Out of 13 crystals that contain zinc, the goal is one with an elastic constant C12 of 54 GPa, within 3 GPa. Candidates are calculated one after another with PW91 in SIESTA. Earlier calculations give the following volumes per atom for the candidates:

```
candidate	structure	volume per atom (Å³)
LaZnPt2	P4/mmm	19.66
ZnCd2Se3	I-4m2	27.76
LiZnAlF6	P312	10.48
ZnGeN2	R3m	12.10
MnZn	CsCl type	13.34
LuZnAlPd	F-43m	17.38
ZnO	wurtzite	12.23
ZnCd2S3	I-4m2	24.15
ZnSe	wurtzite	23.38
MgZn2N2	P-3m1	11.23
ZnO	zinc blende	12.29
ZnAg	CsCl type	15.83
MgZnIn4O8	F-43m	13.43
```

Earlier results for crystals that contain zinc show that those with a larger volume per atom mostly have a lower elastic constant C12. That is a useful guide when choosing the next candidate. First up is MgZn2N2, with an elastic constant C12 of 95 GPa. The result is above the target, so I moved to a crystal with a larger volume per atom, namely LuZnAlPd (17.38 Å³). That gives 96 GPa. Contrary to the rule of thumb, LuZnAlPd ends up further from the target, so other things besides the volume per atom matter. We are above the target, so I chose ZnCd2S3, which has a larger volume per atom (24.15 Å³). The calculation gives 34 GPa. Fitting a straight line to the last two results gives a volume per atom of about 21.97 Å³. The remaining candidate closest to that is ZnSe (23.38 Å³), and it comes out at 52 GPa. So this crystal is the one, found after four runs.